**Tuning the strain along [010] under uniaxial stress to reach a chosen mean nearest-neighbour distance in MnH4Br2O2 (C2/m)**

Take MnH4Br2O2 (C2/m). We change its strain along [010] under uniaxial stress until the mean nearest-neighbour distance is 1.4192 Å, within 0.0004 Å. The calculations are r2SCAN, done in VASP. The catch is that runs exist for 0, +1, +2 and +3 % and for nothing in between.

The search begins at 0 %, which gives 1.4114 Å. The value came out too low. What we know is that stretching a crystal usually moves its atoms apart. So +2 % is the sensible next step. It gives 1.4165 Å.

A linear estimate from the last two points puts the target near +3.1 %. We run at +3 %, the closest available setting. That gives 1.4194 Å. That result falls inside the tolerance. The search ends here, with three runs in total.